Our question concerns ReMoSe2S2 (Cm): for which biaxial strain in the (100) plane is its volume per atom equal to 18.489 Å³, within a tolerance of 0.030 Å³? We answer it by calculation, using GPAW with PBE+D3(BJ). In the present case, a calculation can be run at 0, +1, +2 and +3 % only.

Our starting point is 0 %, which gives 18.268 Å³. Our result is too low, and we use what is known to decide the next step. As stretching a crystal usually gives it more volume, the appropriate setting is +2 %. With it we obtain 18.688 Å³. A straight line through the last two results reaches the target at about +1.1 %. The nearest available setting is +1 %, which gives 18.477 Å³. This lies within the tolerance, and we stop the search at this point.